Candidates: 10 crystals of space group Imm2. Wanted: a density of 2.534 g/cm³, allowing 0.200 g/cm³. Each is calculated in turn with optB88-vdW in SIESTA. Known mean atomic mass for all candidates:

```
candidate	mean atomic mass (u)
TaNbAs2	105.9
La2GaNi2As	90.0
ZrMoP2	62.3
La2GaPt2As	135.4
Al3B5N8	15.4
SnS	75.4
CoNiPdSi6	43.6
La2GaPd2As	105.9
Hf3Ge3N8	61.8
Sn2Pb4P2O13	63.6
```

Earlier results for crystals of space group Imm2 show that those with a higher mean atomic mass mostly have a higher density. Used this to choose the next candidate.

Run 1: La2GaPd2As, with a density of 7.479 g/cm³.

Result above target. Next candidate CoNiPdSi6, whose mean atomic mass of 43.6 u is lower. It gives 5.005 g/cm³.

That is above the target. Moved to a lower mean atomic mass with Al3B5N8, at 15.4 u. Result: 2.449 g/cm³.

Match found: this is the crystal that was looked for. Search closed.